To find which of 8 crystals that contain magnesium has a band gap of 3.527 eV within 0.050 eV, I calculated the candidates one by one using VASP at the HSE06 level. I took the structures from an earlier relaxation with PBEsol. The search draws on the known mean atomic mass of each candidate, given in this table.

\begin{tabular}{lrr}
\hline
candidate & structure & mean atomic mass (u) \\
\hline
MgCd4Se4S & Imm2 & 82.2 \\
Mg5Cd3S8 & P-42m & 44.7 \\
MgZn2SeS2 & I-4m2 & 49.7 \\
MgZnTe2 & R3m & 86.2 \\
MgGa2Te3Se & P1 & 89.4 \\
MgZn4O5 & Cm & 36.6 \\
SrMgF4 & P4/mmm & 31.3 \\
Mg3ZnSe4 & P3m1 & 56.8 \\
\hline
\end{tabular}

Earlier results show a tendency among crystals that contain magnesium: a higher mean atomic mass mostly goes with a smaller band gap. This served as a guide for the choice.

I began with MgZn2SeS2, which gave 3.189 eV. The value was too low. Mg5Cd3S8 has a lower mean atomic mass (44.7 u) and gave 3.523 eV. With this result inside the tolerance, this crystal is the one sought, found after two runs.